Task: find the strain along [11-20] under uniaxial stress at which the uniaxial stress of Ga6InSb7 (R3m) reaches -0.7 GPa, within 0.1 GPa. Calculations with PET-OMAD-S in UPET 0.3.1 answer this. Permitted settings for the runs are -2, -1, +1 and +2 %. Intermediate values are not available.

A first calculation at -2 % yields -1.3 GPa.

The value is too low. Since more stretching needs more tensile stress, the next run uses -1 %, which gives -0.7 GPa.

The target is met within the tolerance, which ends the search.